Target: a band gap of 1.096 eV, within 0.060 eV, among 12 crystals that contain phosphorus. Candidates were calculated one by one with PBEsol in VASP 6.6.1.

For each candidate, the mean nearest-neighbour distance from earlier calculations is as follows:

```
candidate             mean nearest-neighbour distance (Å)
B8P7N (P3m1)                                       1.8339
AlGa4BP6 (Cm)                                      2.2247
CsTi2PC (P4mm)                                     2.3727
Li4Si2PN3 (Amm2)                                   1.8167
AlGa5P6 (R3)                                       2.3535
Cs2ZrPCl (P-6m2)                                   3.0360
InCd2PO2 (I4/mmm)                                  2.3149
RbPTeH2O3 (Cm)                                     1.5830
Al4As2PN (Cm)                                      2.1656
InAgPBr (I2_12_12_1)                               2.5124
B4AsP3 (Amm2)                                      1.9660
NbP (I4_1md)                                       2.5172
```

Earlier results for crystals that contain phosphorus suggest that the band gap is mostly smaller where the mean nearest-neighbour distance is larger, and the search uses this as a guide. The search starts with InCd2PO2, giving 0.000 eV. Below the target, hence a smaller mean nearest-neighbour distance: Li4Si2PN3, with 1.8167 Å, gives 0.528 eV. Too low. A smaller mean nearest-neighbour distance should help, so RbPTeH2O3 (1.5830 Å) comes next, giving 2.827 eV. The closest result was 0.528 eV, obtained for Li4Si2PN3. That is not close enough, as the results and the guiding rule indicate a mean nearest-neighbour distance between 1.5830 Å and 1.8167 Å, and no candidate left untried lies in that range. The search therefore closes without a result.